One candidate at a time, the mean nearest-neighbour distance of 12 crystals of space group Cmmm that contain carbon is calculated with PBEsol in VASP until one comes to 2.2506 Å within 0.0200 Å. Listed below is the mean atomic mass of each candidate, known beforehand.

```
candidate	mean atomic mass (u)
Ti4CN	36.2
Ti4CN3	30.7
Sn3CO8	41.3
Ti2Mo2CN	52.3
Ti3CN2	30.6
Zr4CN3	52.4
Nb2CN	53.0
TiC3O8	17.7
Hf4C3N	95.5
Hf4CN3	96.0
Ta3NbC4	85.5
Hf2TaNbC4	84.9
```

Earlier results for crystals of space group Cmmm that contain carbon show that those with a higher mean atomic mass mostly have a larger mean nearest-neighbour distance, which guides the choice.

First comes Ti2Mo2CN. Its mean nearest-neighbour distance is 2.0609 Å. The result falls short, so a higher mean atomic mass is tried: Hf2TaNbC4, at 84.9 u, gives 2.2506 Å. That matches the target of 2.2506 Å within the tolerance, so this is the crystal looked for, found after two runs.